The question here is at which biaxial strain in the (0001) plane the volume per atom of ZrV2Se5S (P3m1) reaches 19.3 Å³, within 0.1 Å³, and we answer it with PBE+D3(BJ) calculations in VASP. What we have to work with is a fixed set of settings, namely -3.6, -2.4, -1.2 and 0 %.

First we try 0 %. That gives 20.2 Å³. What we have so far is too high. Physics helps here: stretching a crystal usually gives it more volume. Following that, the next setting is -2.4 %, and it gives 19.6 Å³. The linear estimate from the last two runs is about -3.6 %. We take -3.6 %, as close as we can get, which gives 19.3 Å³. That is close enough, and with three runs made the search is finished.